Using r2SCAN in VASP, candidates among 13 crystals of space group C2/m are calculated one by one until one has a density within 0.300 g/cm³ of 5.372 g/cm³.

For all candidates, the mean atomic mass is given below:

| candidate | mean atomic mass (u) |
|---|---|
| Sr2HfRuO6 | 55.1 |
| Sn5PbS6 | 82.8 |
| YAlGa2N4 | 38.9 |
| MgAlMo4 | 72.5 |
| AlGa2Cu3O6 | 37.8 |
| ScAl3Ga2N6 | 29.1 |
| Ru2Mo | 99.4 |
| ZrPtSn2Te8 | 128.7 |
| HfW3N4 | 98.3 |
| Mg5Te3Se2 | 66.2 |
| TaNb4As5 | 92.7 |
| SrZrAl8 | 39.5 |
| Ga3WMo2O12 | 43.2 |

Guide for the choice: in earlier results for crystals of space group C2/m, the density is mostly higher where the mean atomic mass is higher.

First comes YAlGa2N4. Its density is 5.944 g/cm³. That is too high, so a crystal with a lower mean atomic mass comes next: ScAl3Ga2N6, with a mean atomic mass of 29.1 u. It gives 5.261 g/cm³. Match found. The search is complete after two runs.